The density of WTeSe (P6_3mc) as a function of biaxial strain in the (0001) plane

Using PBE+D3(BJ) in the unnamed code, we looked for the biaxial strain in the (0001) plane at which the density of WTeSe (P6_3mc) comes to 9.976 g/cm³, allowing a deviation of 0.020 g/cm³. The available runs are restricted to -1.5, -0.75, 0, +0.75 and +1.5 %, and intermediate settings were not computed.

A first calculation at 0 % yields 9.858 g/cm³. So far the result is too low. Because stretching a crystal usually lowers its density, the search continued with -1.5 % and obtained 10.098 g/cm³. A linear estimate from the last two runs points to about -0.74 %. We used -0.75 %, as near to this as possible, and found 9.977 g/cm³. With this the target of 9.976 g/cm³ is met within the tolerance, and the search is complete.